The question here is at which biaxial strain in the (010) plane the volume per atom of RhRu (C2) reaches 13.62 Å³, within 0.02 Å³, and we answer it with PBEsol calculations in GPAW 26.7.0. What we have to work with is a fixed set of settings, namely -1, -0.5, 0, +0.5 and +1 %.

The first run is at −1 %, and it comes out at 13.28 Å³.

What we have so far is too low. Physics helps here: stretching a crystal usually gives it more volume. Following that, the next setting is −0.5 %, and it gives 13.36 Å³.

Drawing a straight line through the last two points puts the target near +1.12 %, so we go to +1 %, the closest available setting, and get 13.63 Å³.

That is within the tolerance of the target, so the search stops here.